The question was which of 13 crystals of four elements has a Debye temperature of 265.88 K, within 10.00 K. The Debye temperature was calculated with MACE-MPA-0 in MACE 0.3.16, for one candidate at a time.

From earlier calculations, the following values of mean nearest-neighbour distance are available for the candidates:

```json
[
  {"candidate": "La2YCu3O6 (C2/m)", "mean nearest-neighbour distance (Å)": 1.965},
  {"candidate": "CaMgPt3O8 (R3m)", "mean nearest-neighbour distance (Å)": 2.076},
  {"candidate": "V4GaNi4Si3 (P-43m)", "mean nearest-neighbour distance (Å)": 2.369},
  {"candidate": "MgSc2Si2O8 (P-3c1)", "mean nearest-neighbour distance (Å)": 1.727},
  {"candidate": "Ba2PdPbO4 (I4/mmm)", "mean nearest-neighbour distance (Å)": 2.320},
  {"candidate": "NaLiCo2O4 (P2/m)", "mean nearest-neighbour distance (Å)": 2.027},
  {"candidate": "Al2InSb2As (Cm)", "mean nearest-neighbour distance (Å)": 2.588},
  {"candidate": "LiNdSO (P4/nmm)", "mean nearest-neighbour distance (Å)": 2.379},
  {"candidate": "Ba2SbPO6 (Fm-3m)", "mean nearest-neighbour distance (Å)": 2.066},
  {"candidate": "CuGeAsSe (R3m)", "mean nearest-neighbour distance (Å)": 2.398},
  {"candidate": "PtSi5SnC5 (P3m1)", "mean nearest-neighbour distance (Å)": 1.946},
  {"candidate": "GaIn5As2N4 (Cm)", "mean nearest-neighbour distance (Å)": 2.187},
  {"candidate": "Al4Te2SeS (Pm)", "mean nearest-neighbour distance (Å)": 2.485}
]
```

For crystals of four elements, a larger mean nearest-neighbour distance has been found in earlier results to go mostly with a lower Debye temperature. The choice was guided by this.

A value of 320.70 K was obtained for CaMgPt3O8, the first candidate.

To bring the result down, GaIn5As2N4 was taken next, as its mean nearest-neighbour distance of 2.187 Å is larger. It gave 284.58 K.

A straight line through the last two results puts the target at a mean nearest-neighbour distance of about 2.244 Å. Of the candidates left, Ba2PdPbO4 comes nearest (2.320 Å), and it gave 265.59 K.

This crystal is therefore the one that was looked for, and the search was ended there.